## Matching a required electron affinity within films that contain sulfur

The task in this entry is to find, among 10 films that contain sulfur, one whose electron affinity is 4.1 eV within 0.1 eV. Each candidate is calculated separately with HSE06 in VASP 6.6.1. Before these calculations I relaxed the crystal structures with a different method, PBEsol.

For each candidate, the table gives its band gap from earlier calculations.

```
candidate,crystal structure,film,band gap (eV)
ZnBe3Se2S2(11-20),R3m,9.0 Å,2.98
Ge2SnS3(11-20),P3m1,7.7 Å,1.41
Mg2TeS(11-20),P3m1,10.7 Å,3.26
Mg2SeS(010),Pmmn,21.3 Å,2.82
CdHgS2(11-20),–,"8 Å, S at the surface",2.32
CdHgTeS(11-20),–,"8 Å, Te at the surface",2.25
Cd2SeS(11-20),P3m1,8.4 Å,2.71
Ge3Te2S(010),Cm,6.1 Å,0.81
Ge2TeS(010),Cm,11.9 Å,1.09
GePbSeS(100),Pmn2_1,8.0 Å,1.42
```

Earlier results for films that contain sulfur show that those with a larger band gap mostly have a smaller electron affinity, and I use this to guide the choice.

For CdHgTeS(11-20), the first candidate, the result is 3.7 eV. That is too low, so I turn to a crystal with a smaller band gap: GePbSeS(100), whose band gap is 1.42 eV. It gives 3.6 eV. The result for GePbSeS(100) moved away from the target, against the rule of thumb, so band gap is not all that counts. I continue the search. Since the result lies below the target, I choose a candidate with a smaller band gap. It is Ge3Te2S(010) (0.81 eV), and the result is 4.1 eV. This crystal fits 4.1 eV, and it ends the search after three runs.